Which of these 8 crystals that contain cadmium has a minimum direct gap of 1.5 eV, within 0.1 eV? We calculate the minimum direct gap with LDA in GPAW, one candidate at a time. Before starting, it helps to look at what is already known. The mean nearest-neighbour distance of each candidate has been calculated before and is given below.

```
candidate,mean nearest-neighbour distance (Å)
InCdS2Cl (P2/m),2.52
Zn3CdSe4 (Cm),2.43
MgCdSn2P4 (I-4),2.50
Mg6ZnCdSe8 (Cmmm),2.68
Zn3CdS4 (P3m1),2.31
Al2CdTe4 (I-4),2.63
CdZnS2 (R3m),2.34
Cd5HgTe6 (P3m1),2.77
```

The search is guided by a trend seen in earlier results for crystals that contain cadmium, where a larger mean nearest-neighbour distance mostly goes with a smaller minimum direct gap.

For Zn3CdSe4, our first candidate, the calculation gives 0.9 eV.

Too low. We therefore choose Zn3CdS4, with a smaller mean nearest-neighbour distance of 2.31 Å, and obtain 1.5 eV.

This crystal meets the target of 1.5 eV within the tolerance, so it is the one we were looking for. The search took two runs.